The question addressed here is at which pressure the band gap of SeS (P2) reaches 0.499 eV, within 0.030 eV, and calculations with VASP 6.6.1 at the r2SCAN+rVV10 level are used to answer it. All crystals were first relaxed at the PBE+D3(BJ) level, and these structures were then used throughout. Only the settings 0, 1.5, 3 and 4.5 GPa are accessible to the calculations, which restricts the comparison to these points.

The opening run is made at 3 GPa and returns 0.650 eV. This value is too high, and since a single run cannot show which direction to take, a second run is made at 1.5 GPa, giving 0.833 eV. The last two results, joined by a straight line, point to a setting of about 4.2 GPa. The nearest one, 4.5 GPa, gives 0.507 eV. Since this meets the target of 0.499 eV within the tolerance, the search ended here, having required three runs in all.